The biaxial strain in the (100) plane that brings the in-plane stress of Zr2TaNbSi4 (P2/m) to -1.6 GPa ± 0.3 GPa is sought, using r2SCAN in VASP. Runs are possible only at -2, -1, +1 and +2 %.

Run 1 is at -2 %: -3.2 GPa. The value is too low. Since more stretching needs more tensile stress, the next run uses +1 %, which gives 1.4 GPa. A straight line through the last two runs reaches the target near -1.0 %. The nearest available setting, -1 %, gives -1.5 GPa. With this result inside the tolerance, the search ends. It took three runs.